Using rev-vdW-DF2 in VASP 6.6.1, I searched for the strain along [010] under uniaxial stress at which AlCuSb4Te8 (C2/m) has a transverse strain of -0.3 %, to within 0.1 %. The available runs cover -2, -1, +1 and +2 % and nothing in between.

My first calculation is at -1 %. It gives 0.3 %.

With the value too high, I used what is known from physics: a crystal that is stretched in one direction usually shrinks across it. That pointed me to +1 %, and the run gave -0.3 %. This lies close enough to the target of -0.3 %, and I stopped after two runs.